## Search over strain along [0001] under uniaxial stress for a target volume per atom in ZnS (wurtzite)

Goal: a volume per atom of 20.348 Å³ (within 0.010 Å³) for ZnS (wurtzite), reached by changing the strain along [0001] under uniaxial stress. Calculations were done with SevenNet-0 in SevenNet. The possible settings were 0, +0.8, +1.6 and +2.4 %, and runs were restricted to these.

The first run, at +1.6 %, gave 20.427 Å³.

Because stretching a crystal usually gives it more volume and the last result was too high, the next setting followed directly: +0.8 %. Its run gave 20.346 Å³.

With that, the target was met and the search was closed.